We search 12 single layers for a crystal whose electron affinity is 1.57 eV to within 0.10 eV. Each candidate is calculated separately with PBE, using GPAW 26.7.0. Before these calculations, all structures were relaxed with a different method, PBEsol.

The band gap of each candidate is known from earlier calculations and is listed in the table below.

```
candidate   band gap (eV)
As2S3               1.974
HfS3                1.061
Li3AlGa2S6          2.793
MgTiO3              3.559
Zr4Se3S5            0.562
ZrSn2Se6            0.355
MnCdBr2Cl2          1.862
GaSbS3              1.245
KBiCl4              2.703
PbSO3               3.691
GeBr2               2.337
As2Se2S             1.520
```

Among single layers, a larger band gap has mostly gone with a smaller electron affinity in earlier results. This guides which candidate to try next.

The search begins with HfS3, for which the electron affinity is 4.82 eV. This is too high, so we move to a crystal with a larger band gap: PbSO3, with 3.691 eV. It gives 1.63 eV. This crystal therefore meets the target of 1.57 eV, and the search is complete.